Calculations with PET-OMAD-S+D3(BJ) in UPET are made one candidate at a time to find which of 9 films that contain zinc has a surface energy of 1.37 J/m², within 0.04 J/m².

Previously calculated values of mean nearest-neighbour distance are as follows.

```
candidate           crystal structure    film  mean nearest-neighbour distance (Å)
Mg2ZnO3(10-10)                  P-3m1   7.8 Å                                1.959
ZnCdTeSe(11-20)                  P3m1   6.4 Å                                2.503
MgZnSeS(11-20)                    R3m   8.1 Å                                2.341
Mg3Zn2HgO6(100)                    C2  14.7 Å                                1.955
Zn4CdTe2Se3(11-20)                R3m   6.2 Å                                2.465
ZnCdSe2(010)                       Cm  10.3 Å                                2.448
ZnSe(11-20)                  wurtzite   4.0 Å                                2.364
MgZnCd2S4(010)                     Cm  10.0 Å                                2.364
Mg3ZnO4(110)                   P4/mmm   8.5 Å                                2.086
```

Earlier results for films that contain zinc show that a larger mean nearest-neighbour distance mostly comes with a lower surface energy. This trend guides the choice of candidates.

The first candidate is ZnCdSe2(010), with a calculated surface energy of 0.55 J/m². Too low. Moving to a smaller mean nearest-neighbour distance, the next candidate is ZnSe(11-20) (2.364 Å), with a result of 0.56 J/m². Since the value falls short of the target, a crystal with a smaller mean nearest-neighbour distance is chosen next. This is Mg3ZnO4(110), at 2.086 Å, which gives 1.38 J/m². The result agrees with the target of 1.37 J/m² within the tolerance. The search ends with this crystal.